## Finding the pressure that gives LaLuRu6Si4 (P6/mmm) a wanted density

The task: find the pressure at which LaLuRu6Si4 (P6/mmm) has a density of 8.703 g/cm³, to within 0.010 g/cm³. Each run is a PBE calculation in SIESTA. Keep in mind that runs can be done at 0, 1.5, 3 and 4.5 GPa and nowhere in between.

The first run, at 4.5 GPa, gives 8.851 g/cm³.

The current value is too high. Since pressure raises the density, we choose 1.5 GPa, and the result is 8.709 g/cm³.

That is close enough to 8.703 g/cm³, so we stop.